**Hf4CN3 (Cmmm): locating the share of Hf replaced by Zr that yields a chosen lattice parameter a**

For Hf4CN3 (Cmmm), the share of Hf replaced by Zr is sought at which the lattice parameter a equals 6.424 Å to within 0.004 Å. The lattice parameter a is calculated with PET-OMAD-S using UPET. The accessible settings are limited to 0, 25, 50, 75 and 100 %, and the answer is therefore confined to these values.

The series began at 100 %, with a result of 6.482 Å. Because the first run was made at the extreme setting and its result was too high, the search can proceed in one direction only. The run at 50 % followed and gave 6.441 Å. The last two results, joined by a straight line, indicate roughly 29 %. At 25 %, the closest setting, the result was 6.427 Å. The target is thus met within the tolerance, and the search concludes.